## Pressure required for a target mean nearest-neighbour distance in YMgScO4 (Aem2)

The target is a mean nearest-neighbour distance of 1.973 Å for YMgScO4 (Aem2), within 0.003 Å, and the setting to be found is the pressure. All runs use SevenNet-0 in SevenNet 0.13.0. The available settings are limited to 0, 3, 6 and 12 GPa, and no runs are possible between or beyond them.

A first run at 0 GPa gives 2.025 Å.

With the result too high, the choice of the next setting follows from the fact that pressure usually brings the atoms closer together. Running 3 GPa gives 2.009 Å.

A straight line through the last two runs reaches the target at about 9.7 GPa. The nearest available setting is 12 GPa, which gives 1.972 Å.

That result is close enough to 1.973 Å, and the search stops.